### Search among crystals of space group C2 for a crystal with a set band gap

Among 10 crystals of space group C2, a crystal with a band gap of 1.06 eV, within 0.20 eV, is sought. Candidates are calculated one after the other with LAK in VASP 6.6.1. Relaxation of the crystal structures was carried out earlier with PBE. The mean atomic mass of each candidate is already known and is listed below.

| candidate | mean atomic mass (u) |
|---|---|
| Ta4As3P | 122 |
| MgSi2SnO7 | 28 |
| TeSe5 | 87 |
| Si3Ge3N8 | 30 |
| Zr2HfCN2 | 67 |
| Zn2CdO3 | 49 |
| SiGe3O8 | 31 |
| NaFeP2S7 | 33 |
| AlGa2P3O12 | 25 |
| Li2TaNbO6 | 38 |

Among crystals of space group C2, a higher mean atomic mass has mostly been found together with a smaller band gap in earlier results. The choice of the next candidate is guided by this. A first calculation was made for AlGa2P3O12, giving 5.27 eV. The last result lies above the target, which points to a crystal with a higher mean atomic mass. TeSe5, at 87 u, produces 1.02 eV. The target of 1.06 eV is met by this crystal, so the search is ended here.